# Finding a crystal with a target Debye temperature among crystals of space group Pm-3m

Out of 16 crystals of space group Pm-3m, which has a Debye temperature of 495.8 K, within 10.0 K? I computed candidates one after another with MACE-MPA-0 in MACE.

Here are the candidates with their volume per atom, taken from earlier calculations:

\begin{tabular}{lr}
\hline
candidate & volume per atom (Å³) \\
\hline
Ba3GeS4 & 30.93 \\
LiNi3C & 10.60 \\
La3YN & 28.59 \\
Y3InO & 22.44 \\
HfCr3N4 & 9.73 \\
Li8Se3S & 17.74 \\
Ca3AsN & 21.65 \\
Ca3SbN & 23.07 \\
Sr3GaO & 27.06 \\
La3MgO & 26.50 \\
Hf3MoC4 & 11.96 \\
Li3InB & 16.32 \\
Cr3AlN & 11.28 \\
NbO & 12.78 \\
Nb3InN4 & 11.55 \\
Li4IBr3 & 22.85 \\
\hline
\end{tabular}

Going by past results for crystals of space group Pm-3m, those with a larger volume per atom mostly show a lower Debye temperature, and the candidate is chosen accordingly.

Starting with Li3InB: 305.5 K. Too low. A smaller volume per atom should help, so the next candidate is HfCr3N4, with a volume per atom of 9.73 Å³. It gives 502.7 K. So this one matches 495.8 K, and the search ends here.